A series of GLLB-SC calculations with GPAW 26.7.0 was used to identify the strain along [1-100] under uniaxial stress at which the minimum direct gap of W2TeS3 (P3m1) comes to 1.51 eV, within 0.01 eV. Prior to these calculations, the geometries were relaxed with PBE+D3(BJ). Calculations are available only at the following settings: -3.6, -2.4, -1.2 and 0 %.

The first run, at 0 %, gives 1.24 eV.

The first run used the extreme setting and returned a value that was too low. This left settings on a single side of it, of which -1.2 % was tried next. The result was 1.36 eV.

A straight line through the last two runs reaches the target at about -2.7 %. The nearest available setting, -2.4 %, gives 1.52 eV.

With the target of 1.51 eV reproduced within the tolerance, the search is complete.

The calculations described above are listed in the following table in the order in which they were performed.

| strain (%) | minimum direct gap (eV) |
|---|---|
| 0 | 1.24 |
| -1.2 | 1.36 |
| -2.4 | 1.52 |